GaIn3Se2S2 (P3m1): adjusting biaxial strain in the (0001) plane to reach a wanted mean nearest-neighbour distance

At what biaxial strain in the (0001) plane does the mean nearest-neighbour distance of GaIn3Se2S2 (P3m1) come to 2.5702 Å, within 0.0020 Å? Calculations with PBE+D3(BJ) in the unnamed code will settle this. We should keep in mind that runs can only be made at the following settings: 0, +1.5, +3 and +4.5 %.

At 0 %, the starting point, the result is 2.5552 Å.

The value so far is too low. Since stretching a crystal usually moves its atoms apart, the next setting should lie on the side this indicates, and so we take +1.5 %, which gives 2.5690 Å. The result is close enough to the target of 2.5702 Å, and no further runs are needed.